Runs with PBE in Quantum ESPRESSO are used to find the biaxial strain in the (100) plane at which Rb3NbO8 (I-42m) reaches a mean nearest-neighbour distance of 1.891 Å. A deviation of up to 0.001 Å is accepted. The settings available for runs are -1.5, -1, -0.5 and 0 %, and no others.

At 0 %, the first run yields 1.895 Å.
The value so far is too high. We know that stretching a crystal usually moves its atoms apart. This points to -1 % as the next setting. It gives 1.887 Å.
A straight line through the two latest points suggests -0.50 %. Running at -0.5 %, as close as the settings allow, gives 1.891 Å.
This is close enough to the target of 1.891 Å. The search is complete.